# Dependence of the lattice parameter a of GaBP2 (P-4m2) on pressure

Calculations with SIESTA 5.4.2 at the PBEsol+D3(BJ) level are used to find the pressure at which GaBP2 (P-4m2) has a lattice parameter a of 3.34 Å ± 0.01 Å. Runs exist for 0, 5, 10, 15 and 20 GPa only. Other settings are not covered.

Starting value: 3.47 Å at 0 GPa.

Value so far: too high. Physically, pressure usually shortens the lattice parameters. The search therefore moves to 10 GPa, with the result 3.37 Å.

The last two runs, joined by a straight line, give an estimate of 13.0 GPa. At 15 GPa, the nearest setting available, the result is 3.34 Å.

With 3.34 Å at 15 GPa, the target of 3.34 Å is met after three runs.